This search looks for the biaxial strain in the (001) plane that brings the density of Nb3Au2 (I4/mmm) to 12.89 g/cm³ (tolerance 0.01 g/cm³). Calculations use PET-OMAD-S in UPET. The available settings are limited to -1, -0.5, 0, +0.5 and +1 %, and the answer must be sought among these.

Starting point 0 %, result 12.96 g/cm³. The value so far is too high. Since stretching a crystal usually lowers its density, the next run uses +0.5 %, which gives 12.89 g/cm³. This falls within the tolerance of the target, and the search ends after two runs.